## Biaxial strain in the (001) plane and the maximum zone-centre phonon frequency without LO shift of ZnCdTe2 (P-4m2): locating a target value

Exercise: at which biaxial strain in the (001) plane does the maximum zone-centre phonon frequency without LO shift of ZnCdTe2 (P-4m2) reach 161 cm⁻¹, within 1 cm⁻¹? We answer this with calculations using PBE in VASP 6.6.1. Only the following settings can be computed: -3, -2, -1 and 0 %.

First, a run at -1 %. This gives 164 cm⁻¹. Too high. With one point we cannot tell which way to move. So we try -2 %. The result is 169 cm⁻¹. The last two runs define a straight line. On it, the target lies at roughly -0.4 %. The closest setting we can use is 0 %, which gives 159 cm⁻¹. The answer is that no available setting works. The target 161 cm⁻¹ lies between the results of the neighbours -1 % and 0 %, and both are outside the tolerance. The closest is 0 %, giving 159 cm⁻¹. A straight line through the two results reaches the target near -0.4 %.